This search looks for the biaxial strain in its plane that gives ZrSeS (single layer) a maximum zone-centre phonon frequency without LO shift of 327.74 cm⁻¹ ± 0.80 cm⁻¹. The runs are made with SevenNet-l3i5+D3(BJ) in SevenNet 0.13.0. Results can be obtained at 0, +0.5, +1 and +2 % only.

The first run is at 0 % and gives 342.69 cm⁻¹. The first run used an end setting. Its result is too high. So the remaining candidates all lie on one side. The run at +1 % comes next. It yields 335.16 cm⁻¹. A straight line through the last two runs reaches the target near +1.99 %. The nearest available setting is +2 %, which gives 327.24 cm⁻¹. This lies within the tolerance. The search ends after three runs.

The following table gives all runs in sequence.

| strain (%) | max. phonon at Γ, no LO shift (cm⁻¹) |
|---|---|
| 0 | 342.69 |
| 1 | 335.16 |
| 2 | 327.24 |